I searched for the share of Au replaced by Cu at which the mean nearest-neighbour distance of ScAu (CsCl type) comes to 2.8226 Å, with a tolerance of 0.0080 Å, running PET-MAD-S 1.6 in UPET. I can only run the calculations at 0, 25, 50, 75 and 100 %, so the answer has to come from one of those settings.

First I tried 75 %. That gives 2.8474 Å.
The value is above the target, and with a single point I can't tell the direction, so I tried 25 % next, which gives 2.9104 Å.
A straight line through the last two runs reaches the target at about 95 %. The nearest setting I can use is 100 %, which gives 2.8085 Å.
I ended up bracketing 2.8226 Å between 75 % and 100 %. These are adjacent settings and neither gets within the tolerance. Of the two, 100 % comes closest at 2.8085 Å, and linear interpolation puts the target at about 91 %.